This section looks for one among 8 crystals of space group Imm2 with a formation energy of -0.7260 eV/atom, within 0.0600 eV/atom. Candidates are calculated one at a time with PBEsol in Quantum ESPRESSO.

Earlier calculations give the mean nearest-neighbour distance for every candidate. They are listed below.

| candidate | mean nearest-neighbour distance (Å) |
|---|---|
| CoNiPtSi6 | 2.325 |
| In2AuSb3 | 2.708 |
| Ti3Al8Mo | 2.684 |
| VWN2 | 2.108 |
| ScGaCu2O4 | 1.880 |
| Ti3TaAl8 | 2.710 |
| Al2W2SO7 | 1.881 |
| Ga3P2N | 2.097 |

Earlier results for crystals of space group Imm2 show that those with a larger mean nearest-neighbour distance mostly have a higher formation energy. This guides the choice.

The first calculation is for Ti3Al8Mo. Its formation energy is -0.3713 eV/atom.

Since this is too high, CoNiPtSi6 is chosen next. Its mean nearest-neighbour distance, 2.325 Å, is smaller. It gives -0.5188 eV/atom.

This is too high. So the next candidate should have a smaller mean nearest-neighbour distance. It is VWN2, with a mean nearest-neighbour distance of 2.108 Å. It gives -0.9496 eV/atom.

The search ended without a match. From the results so far and the search rule, the wanted crystal should have a mean nearest-neighbour distance between 2.108 Å and 2.325 Å. None of the untried candidates lies in that range. The closest result was that of CoNiPtSi6, with -0.5188 eV/atom.